**The biaxial strain in the (001) plane at which Si4SnC5 (Imm2) attains a chosen volume per atom**

For Si4SnC5 (Imm2), we searched for the biaxial strain in the (001) plane that brings the volume per atom to 10.793 Å³, allowing a deviation of 0.030 Å³, using PBE as implemented in VASP 6.6.1. Runs are available at -4.5, -3, -1.5 and 0 % and at no other settings.

Beginning at −3 %, we find 11.042 Å³.

The value so far is too high. Since stretching a crystal usually gives it more volume, the next run moved to −4.5 %, which gave 10.807 Å³.

The result falls within the tolerance, so this setting is the one we keep.